Finding the biaxial strain in the (001) plane at which In3SbAsP (Imm2) reaches a target mean nearest-neighbour distance

Calculations with PBE in GPAW are used to find the biaxial strain in the (001) plane that brings the mean nearest-neighbour distance of In3SbAsP (Imm2) to 2.668 Å, within 0.001 Å. Calculations can be done at -0.75, 0, +0.75 and +1.5 % and at no other setting.

Starting at 0 %, the result is 2.675 Å. It is known that stretching a crystal usually moves its atoms apart. With the current value too high, the search continues at -0.75 %, which yields 2.668 Å. The result lies close enough to 2.668 Å, so the search stops after two runs.